Which of 10 crystals that contain gallium has a band gap of 2.4 eV, within 0.1 eV? The band gap is calculated for one candidate at a time, with PBEsol+D3 in GPAW. Below is the volume per atom of each candidate, taken from earlier calculations.

| candidate | volume per atom (Å³) |
|---|---|
| Ga2BP3 (Cmc2_1) | 16.8 |
| AlGa2N3 (Cm) | 11.3 |
| GaAgSeS (I2_12_12_1) | 22.1 |
| AlGa3P4 (P3m1) | 20.3 |
| Al2Ga4As5P (P1) | 22.2 |
| GaAlSb2 (P-4m2) | 28.4 |
| Ga2TeSe (R3m) | 26.5 |
| Ga3AsP2 (Cm) | 21.1 |
| GaInAs2 (P-4m2) | 25.0 |
| AlGaIn2N4 (Pm) | 13.0 |

Among crystals that contain gallium, a larger volume per atom mostly goes with a smaller band gap. Earlier results show this. We use it to pick the next candidate.

The search begins with GaAlSb2. It gives 0.5 eV. Too low. We move to a smaller volume per atom and pick AlGaIn2N4 (13.0 Å³). The result is 0.8 eV. Below target, so the search turns to a smaller volume per atom. AlGa2N3 has 11.3 Å³ and gives 2.5 eV. The result matches 2.4 eV within the tolerance. The search among the crystals stops here.